**Setting the lattice parameter a of MnGaCo2 (Heusler) through the pressure**

The lattice parameter a of MnGaCo2 (Heusler) is to be brought to 5.70 Å, within 0.01 Å. The required pressure is found by runs with PBE, done in GPAW 26.7.0. The runs are limited to 0, 4, 8 and 12 GPa.

The starting point is 12 GPa. There, 5.63 Å is found. 4 GPa is chosen next. The reason is that the current value is too low and pressure usually shortens the lattice parameters. The run at 4 GPa gives 5.69 Å. This lies within the tolerance of the target. The search is finished after two runs.